Finding the biaxial strain in the (001) plane that gives MgZn3O4 (Pmm2) a chosen strain normal to the plane

The strain normal to the plane of MgZn3O4 (Pmm2) should come to -1.235 %, within 0.200 %. The question is which biaxial strain in the (001) plane achieves this. Runs with rigid-ion Morse in LAMMPS are used to find out. The search is limited to -1.5, -0.75, +0.75 and +1.5 %. Runs cannot be made at any other setting.

A first calculation at -1.5 % gives 2.402 %. The value so far is too high. It is known that a crystal that is stretched in a plane usually gets thinner across it. The next setting is therefore -0.75 %. It gives 1.225 %. A straight line through the last two runs reaches the target at about +0.82 %. The nearest available setting is +0.75 %. It gives -1.261 %. The result meets the target of -1.235 % within the tolerance. The search stops after three runs.